This search looks among 10 crystals of space group I-4 that contain selenium for a Young's modulus of 33.1 GPa within 0.7 GPa. Candidates are taken one by one, and each is calculated with SevenNet-l3i5 in SevenNet. The volume per atom of each candidate is known from earlier calculations and is listed in the table below.

\begin{tabular}{lr}
\hline
candidate & volume per atom (Å³) \\
\hline
ZnHg4Te4Se & 34.10 \\
ZnCu2GeSe4 & 22.54 \\
CdHg4Te4Se & 35.63 \\
Cu2HgSnSe4 & 25.51 \\
AlAg2BSe4 & 22.51 \\
LiSiBSe4 & 22.63 \\
GaInCdSe4 & 28.56 \\
LiGa2CuSe4 & 23.19 \\
MgHg4Te4Se & 35.26 \\
Ga2CuAuSe4 & 24.11 \\
\hline
\end{tabular}

We can use a trend from earlier results for crystals of space group I-4 that contain selenium: those with a larger volume per atom mostly show a lower Young's modulus.

Starting with LiSiBSe4, we obtain 43.9 GPa. Because the last result is too high, the next choice is GaInCdSe4, a crystal with a larger volume per atom (28.56 Å³). It gives 39.6 GPa. The value is too high. ZnHg4Te4Se, whose volume per atom is larger at 34.10 Å³, comes next and gives 35.9 GPa. The result is too high. Going to a larger volume per atom leads us to CdHg4Te4Se (volume per atom 35.63 Å³), with a result of 32.2 GPa. From a straight line through the two most recent results, the target corresponds to a volume per atom of about 35.26 Å³. The closest remaining crystal is MgHg4Te4Se (35.26 Å³), with a result of 32.7 GPa. After five runs, MgHg4Te4Se gives 32.7 GPa, which meets the target of 33.1 GPa.